### Share of Te replaced by S as a control of the density in Cd4Te3Se (Amm2)

We determine the share of Te replaced by S at which the density of Cd4Te3Se (Amm2) reaches 5.33 g/cm³, within 0.04 g/cm³, using r2SCAN calculations in VASP. Calculations are available only at 0, 33.3, 66.7 and 100 %.

The first run, at 33.3 %, gives 5.45 g/cm³. The value is too high. One run cannot indicate the direction, so we add a second run at 100 %, which gives 4.93 g/cm³. The runs at 33.3 % and 100 % enclose the target. We therefore choose 66.7 %, between them, which gives 5.23 g/cm³. Neither 33.3 % nor 66.7 % reaches 5.33 g/cm³ within the tolerance, although the two neighbouring settings bracket it. A linear fit through both results gives about 52 %. The best available setting is 66.7 %, with 5.23 g/cm³.